**Determination of the share of Te replaced by Se at which GeSn2Te4 (C2/m) attains a specified lattice parameter b**

This entry determines, by calculations with LDA in CP2K, the share of Te replaced by Se that brings the lattice parameter b of GeSn2Te4 (C2/m) to 3.8755 Å within 0.0100 Å. Calculations are available at the following settings only: 0, 25, 50, 75 and 100 %.

At 25 %, the starting point, the result is 4.0568 Å. Since the result is too high and its trend with the setting is not yet known, a further run follows at 75 %, with 3.9501 Å. Since the last step helped but fell short, the setting is taken further, to 100 %, where the result is 3.8795 Å. The result meets the target within the tolerance, and the search stops here, after three runs.